The task is to find, among 10 crystals of three elements, a crystal with a minimum direct gap of 1.92 eV, to within 0.06 eV. Each candidate is calculated separately with rev-vdW-DF2 in VASP. Earlier calculations give the formation energy of each candidate. The table below lists these values.

| candidate | formation energy (eV/atom) |
|---|---|
| WMoTe4 (Cm) | −0.1512 |
| GeSnTe2 (P2_1/m) | −0.1835 |
| MgGe3O4 (I4mm) | −1.5271 |
| WMoO6 (Pmc2_1) | −2.1485 |
| Mo2Te3Se (Pmn2_1) | −0.3504 |
| B3PN2 (Cm) | −0.6920 |
| Sn2Se3S (P2/m) | −0.3774 |
| Sn2PbO3 (P4/nmm) | −1.3747 |
| Ge4Se3S (P2_1) | −0.2837 |
| TiCdCl6 (R-3m) | −1.4276 |

In earlier results for crystals of three elements, crystals with a higher formation energy mostly show a smaller minimum direct gap. The choice of candidate follows this trend. We start the search with GeSnTe2 and obtain 0.32 eV. The result falls short of the target. So we look for a lower formation energy and take WMoO6, with −2.1485 eV/atom. Its result is 2.30 eV. We are above the target, so the next crystal should have a higher formation energy. MgGe3O4 fits, with −1.5271 eV/atom, and gives 2.06 eV. A straight line through the last two results puts the target at a formation energy of about −1.1646 eV/atom. Of the crystals left, Sn2PbO3 comes nearest, with −1.3747 eV/atom. It gives 1.43 eV. Following the straight line through the last two results leads to a formation energy near −1.4932 eV/atom. The best match left is TiCdCl6, at −1.4276 eV/atom. Its value is 1.89 eV. That is close enough to 1.92 eV, and the search ends with this crystal.